We want to know at which strain along [1-100] under uniaxial stress the minimum direct gap of BN (wurtzite) reaches 7.959 eV, within 0.060 eV. We answer this with PBE calculations in Quantum ESPRESSO. Runs are available at -1, 0, +1 and +2 % and at no other settings.

Starting at 0 %, we get a result of 8.238 eV.

This is too high. With a single run we cannot tell which direction to move, so a second run is made at +2 %. It gives 7.813 eV.

From the last two results, a linear estimate places the target at roughly +1.3 %. The run at +1 %, the nearest available setting, yields 8.103 eV.

We therefore have to stop without a setting that meets the target. The results for +1 % and +2 % bracket the target of 7.959 eV, but both miss the tolerance. +1 % comes closest, giving 8.103 eV. A straight line between the two results crosses the target at about +1.5 %.